Which of 13 crystals of space group Cm has a refractive index of 2.915, within 0.050? Candidates were calculated one at a time with PBE in VASP 6.6.1.

For each candidate the minimum direct gap was known from earlier calculations, as listed in the following table.

\begin{tabular}{lr}
\hline
candidate & minimum direct gap (eV) \\
\hline
Al4As3P & 1.760 \\
Mg3BeO4 & 3.742 \\
ZrHfPb2O6 & 3.068 \\
Al4AsP3 & 1.722 \\
Al8AsP7 & 1.569 \\
MgBe3O4 & 5.486 \\
Al2Ga2AsP3 & 1.228 \\
Zn3CdSeS3 & 1.439 \\
Sc2SiGeO7 & 4.482 \\
YAlGaN3 & 2.571 \\
ZrSnPb2O6 & 2.304 \\
Sc2GaInO6 & 3.159 \\
Mg3ZnO4 & 2.521 \\
\hline
\end{tabular}

Earlier results for crystals of space group Cm showed that those with a larger minimum direct gap mostly had a lower refractive index. This guided the choice of candidates. For ZrSnPb2O6, the first candidate, the refractive index came out as 2.408. Since the value fell short of the target, Al2Ga2AsP3, with its smaller minimum direct gap of 1.228 eV, was taken next, giving 3.147. From the last two results, a linear estimate placed the target near a minimum direct gap of 1.566 eV. The candidate closest to this, Al8AsP7 with 1.569 eV, gave 2.882. The crystal sought had been found, after three runs.